# Searching among crystals that contain nitrogen for a given shear modulus

The task: find which of 12 crystals that contain nitrogen reaches a shear modulus of 64 GPa, within 4 GPa, calculating one candidate at a time with PET-OMat-S in UPET 0.3.1. The formation energy of the candidates, taken from earlier calculations, is listed below.

```
candidate     structure  formation energy (eV/atom)
Sc2AlN3           P-3m1                      -1.672
TiN             WC type                      -1.468
TiNb4CN4            R3m                      -1.019
Ta4SeS3N4          I4mm                      -0.844
TiNb3C2N2           R3m                      -0.918
Nb3GeN             Cmcm                      -0.739
Ga4SbAs2N            Pm                      -0.125
Zr3HfNb2C3N3         Pm                      -1.260
Hf4CN2           I4/mmm                      -1.366
Cr2W3MoN6            R3                      -0.402
Mg4OsN4           P-43m                       0.069
Sc2ZrN3           P-3m1                      -1.956
```

In earlier results for crystals that contain nitrogen, formation energy and shear modulus mostly move in opposite directions, a higher formation energy coming with lower values of shear modulus. The next candidate is chosen accordingly.

Calculated first, TiNb3C2N2 gives 143 GPa. This is above the target. A candidate with a higher formation energy should help, and Mg4OsN4 has one, at 0.069 eV/atom. Its result is 66 GPa. Being close enough to 64 GPa, this crystal ends the search.